At which strain along [100] under uniaxial stress does Ti3Al5 (Pmmm) reach a mean nearest-neighbour distance of 2.768 Å, within 0.001 Å? We answer this with SevenNet-l3i5 calculations in SevenNet. Only the settings -2, -1, 0, +1 and +2 % are available for runs.

At -1 %, the first result is 2.760 Å. The value so far is too low. Since stretching a crystal usually moves its atoms apart, the next run uses 0 %, which gives 2.765 Å. Linearly, the last two runs point to about +0.6 %. Running at +1 %, the nearest available, yields 2.768 Å. Since this falls within the tolerance, no further run is needed.